# CdSe (wurtzite): biaxial strain in the (11-20) plane needed for a given density

Target: a density of 5.677 g/cm³ (within 0.008 g/cm³) for CdSe (wurtzite). The biaxial strain in the (11-20) plane is varied and each setting is calculated with PET-OMAD-S in UPET 0.3.1. Calculations are available only at -1.6, -0.8, 0, +0.8 and +1.6 %.

At 0 %, the starting point, the result is 5.643 g/cm³.

So far the value is too low. It is known that stretching a crystal usually lowers its density. Accordingly -0.8 % is tried next and yields 5.682 g/cm³.

This is within the tolerance of the target, and the search ends after two runs.

By interpolation between runs, 5.677 g/cm³ corresponds to roughly -0.697 %.